We search for the biaxial strain in the (001) plane at which the mean nearest-neighbour distance of SiGeO4 (Cmmm) reaches 1.797 Å within 0.002 Å, computing each run with PBE+D3(BJ) in VASP. The setup permits runs at -2, -1, 0, +1 and +2 %. No intermediate or further settings enter the calculation.

We begin with a run at 0 %. It gives 1.816 Å. The current value is too high. Since stretching a crystal usually moves its atoms apart, the search moves to -1 %, which gives 1.806 Å.

Drawing a straight line through the last two results, we expect the target at about -1.9 %. The run at -2 %, the nearest setting, yields 1.796 Å. This lies within the tolerance, and the search ends after three runs.

Below we list the runs described so far, one row per run, in order of execution.

\begin{tabular}{lr}
\hline
strain (\%) & mean nearest-neighbour distance (Å) \\
\hline
0 & 1.816 \\
-1 & 1.806 \\
-2 & 1.796 \\
\hline
\end{tabular}